In this exercise, the density of states near the Fermi level of 11 crystals of space group P6/mmm is calculated one at a time with LAK in VASP until one comes within 0.020 states/eV per atom of 0.471 states/eV per atom.

The table below lists the mean nearest-neighbour distance of every candidate, taken from earlier calculations.

\begin{tabular}{lr}
\hline
candidate & mean nearest-neighbour distance (Å) \\
\hline
TaB2 & 2.01 \\
NbAu2 & 2.75 \\
NaPt3B & 2.29 \\
HfBe2 & 2.36 \\
Hf4Al3 & 2.79 \\
LaPd5 & 2.83 \\
CaSi2 & 2.60 \\
ScB2 & 2.06 \\
LaIr5 & 2.75 \\
HfTiB4 & 2.01 \\
NbB2 & 2.03 \\
\hline
\end{tabular}

The choice is guided by earlier results for crystals of space group P6/mmm, where a higher density of states near the Fermi level is mostly found together with a larger mean nearest-neighbour distance. The first candidate is LaIr5, with a density of states near the Fermi level of 1.234 states/eV per atom. The result is too high, so the search moves to a smaller mean nearest-neighbour distance. For TaB2, with 2.01 Å, the value is 0.336 states/eV per atom. From a linear estimate based on the last two results, the target lies near a mean nearest-neighbour distance of 2.12 Å. We take ScB2 (2.06 Å) and get 0.273 states/eV per atom. Contrary to the rule of thumb, the result for ScB2 lies further from the target, which shows that mean nearest-neighbour distance is not all that matters. We carry on. Since the result is too low, we pick a crystal with a larger mean nearest-neighbour distance, namely NaPt3B (2.29 Å), and get 0.284 states/eV per atom. Too low. A larger mean nearest-neighbour distance is needed, so CaSi2 (2.60 Å) is next, giving 0.458 states/eV per atom. Here the search ends, since this is the crystal we wanted.